Effective electron mass among crystals that contain indium

Among 15 crystals that contain indium, the one sought has an effective electron mass of 0.82 mₑ, allowing 0.02 mₑ. Its effective electron mass is obtained candidate by candidate with r2SCAN in GPAW 26.7.0.

From earlier calculations, the minimum direct gap of every candidate is already known:

| candidate | structure | minimum direct gap (eV) |
|---|---|---|
| AlGa4InSb6 | Cm | 0.33 |
| In4BP5 | Cm | 0.84 |
| In4AsP3 | Cm | 0.80 |
| Cs3RbLi2In2I12 | R3m | 1.45 |
| YScInN3 | I4mm | 1.09 |
| AlIn2P3 | I-4m2 | 1.77 |
| AlIn3Sb4 | Pm | 0.46 |
| Sc3InB2N6 | C2 | 1.21 |
| HfIn4Si2GeO14 | Cm | 3.17 |
| AlIn2As3 | Pm | 0.75 |
| Cs2LiInCl6 | R-3m | 3.97 |
| InB2PN2 | P3m1 | 0.54 |
| Ga4InAs5 | I-4 | 0.74 |
| GaInN2 | R-3m | 1.17 |
| Sc4InN5 | I4/m | 1.84 |

Within crystals that contain indium, earlier results link a larger minimum direct gap to a larger effective electron mass in most cases, which guides the choice of candidates. The search opens with Cs3RbLi2In2I12, whose effective electron mass comes out as 0.48 mₑ. Since the result falls short of the target, HfIn4Si2GeO14 follows, its minimum direct gap being larger at 3.17 eV. The result is 0.36 mₑ. With HfIn4Si2GeO14, the result moves the wrong way, which shows that minimum direct gap alone does not decide the outcome. With the result too low, Cs2LiInCl6 is chosen for its larger minimum direct gap of 3.97 eV. It returns 0.83 mₑ. Here the crystal that was looked for is found, and no further candidates are needed.